**Selection of a crystal by ionisation energy from films with (100) faces**

One candidate at a time, LDA calculations in VASP give the ionisation energy of 14 films with (100) faces, until one reaches 7.0 eV within 0.1 eV. The table lists the band gap of the candidates, taken from earlier calculations.

```
candidate         crystal structure                     film  band gap (eV)
ScInN2(100)                    C2/m                    6.8 Å           1.41
TiSnO4(100)                   I-4m2                    3.8 Å           2.95
PbClF(100)                   P4/nmm                    6.0 Å           3.07
Al2O3(100)                     C2/m                   22.7 Å           4.44
CaMoS2Cl(100)                 I-4m2                    7.6 Å           0.21
Zn5TeS4(100)                  I-4m2                    7.7 Å           1.38
NaAg2SbS4(100)                I-42m                   15.2 Å           0.85
Sc2GeTe2Se2(100)               Imm2                    8.3 Å           0.34
TaNbO5(100)                  Pmn2_1                    5.7 Å           2.23
Al3AsP2(100)                   Imm2                    5.8 Å           0.30
CuAsS(100)                     Pnma                    5.6 Å           0.34
Ga3InO6(100)                      –  12 Å, In at the surface           2.24
NaAlSi(100)                  P4/nmm                    4.1 Å           0.29
SiGe(100)                      Pmma          9.9 Å, H-capped           0.95
```

In films with (100) faces, earlier results link a larger band gap mostly to a higher ionisation energy. This trend guides which candidate comes next. The ionisation energy of CaMoS2Cl(100), the first candidate, comes out as 5.3 eV. Since the value falls short of the target, TaNbO5(100) follows, with a larger band gap (2.23 eV) and a result of 6.4 eV. The last two results, joined by a straight line, point to a band gap of about 3.33 eV. The nearest candidate left is PbClF(100) (3.07 eV), which gives 6.3 eV. PbClF(100) takes the result further from the target, contrary to expectation from its band gap. Other factors matter, and the search continues. To raise the result, Al2O3(100) is chosen for its larger band gap of 4.44 eV. It gives 7.0 eV. This is within tolerance of the target, 7.0 eV, so this crystal is the one sought. The search took four runs.